## Selecting from crystals of space group P3m1 by minimum direct gap

Which of 9 crystals of space group P3m1 has a minimum direct gap of 4.22 eV, within 0.10 eV? We calculate the minimum direct gap one candidate at a time with rev-vdW-DF2 in Quantum ESPRESSO. All structures had been relaxed with PBE before these calculations. Each candidate's mean atomic mass is already available, as shown below.

| candidate | mean atomic mass (u) |
|---|---|
| LuScO3 | 54 |
| B2PN | 17 |
| LuYO3 | 62 |
| LuAlO3 | 50 |
| SiC | 20 |
| Mg4TeSeS2 | 46 |
| Zn5CdO6 | 45 |
| Ga3AlN4 | 37 |
| Mg3Se2S | 44 |

For crystals of space group P3m1, earlier results suggest that the minimum direct gap is mostly larger where the mean atomic mass is higher, and the search follows this trend.

Starting with LuAlO3, we obtain a minimum direct gap of 3.07 eV.

The result is below the target. Next is LuYO3, with a higher mean atomic mass of 62 u, giving 4.28 eV.

This crystal fits the search, and no further candidates need to be checked.